The aim is to find, among 11 films with (110) faces, one with a minimum direct gap of 4.936 eV, within 0.200 eV. Candidates are calculated one by one with HSE06 in the unnamed code.

The mean nearest-neighbour distance of every candidate is known from earlier calculations:

```
candidate      crystal structure    film  mean nearest-neighbour distance (Å)
SiO2(110)                 rutile   8.9 Å                                 1.73
ScTaO4(110)                 P2/c  11.0 Å                                 1.90
GeSn4Te5(110)                 I4  13.9 Å                                 2.91
YTaO4(110)                  C2/c  14.2 Å                                 1.95
HfCu2Se3(110)               C2/m   3.7 Å                                 2.37
MgZnTe2(110)               I-42d  15.5 Å                                 2.67
Ba4P2O(110)                 Cmce   6.5 Å                                 2.74
TiO2(110)                   Pbcn   7.0 Å                                 1.81
Cd2SeS(110)                I-42d   6.3 Å                                 2.52
Mg2V2O7(110)                C2/m  10.1 Å                                 1.75
SrGeF6(110)                Fm-3m   8.9 Å                                 1.87
```

Among films with (110) faces, earlier results link a larger mean nearest-neighbour distance to a smaller minimum direct gap in most cases. The search uses this.

1. For Ba4P2O(110), the first candidate, the minimum direct gap comes out as 1.277 eV.
2. The value falls short of the target, which points to a smaller mean nearest-neighbour distance. ScTaO4(110), with 1.90 Å, gives 4.912 eV.

With this result, the crystal sought is found after two runs.